We want to know at which strain along [110] under uniaxial stress the mean nearest-neighbour distance of BaSn2PbO6 (P4/mmm) comes to 2.2389 Å, allowing 0.0005 Å either way. MACE-MPA-0 calculations in MACE 0.3.16 will tell us. In this exercise, calculations are limited to -1.6, -0.8, 0, +0.8 and +1.6 %.

The calculation at +0.8 % comes out at 2.2437 Å. We move to -0.8 %, since the value so far is too high and stretching a crystal usually moves its atoms apart. This run gives 2.2392 Å. This is within the tolerance, so the search ends here.